## Search over pressure for a target mean nearest-neighbour distance in CrInFeCu (P4mm)

Using SevenNet-l3i5 in SevenNet 0.13.0, the pressure is varied until the mean nearest-neighbour distance of CrInFeCu (P4mm) lies within 0.002 Å of 2.526 Å. Runs are possible at 0, 2, 4 and 8 GPa only, so the answer has to be one of these settings.

At 0 GPa, the first run yields 2.550 Å.

With the value too high, the choice of the next setting follows from the fact that pressure usually brings the atoms closer together. It is 4 GPa, with a result of 2.527 Å.

That result lies close enough to 2.526 Å, so no further run is needed.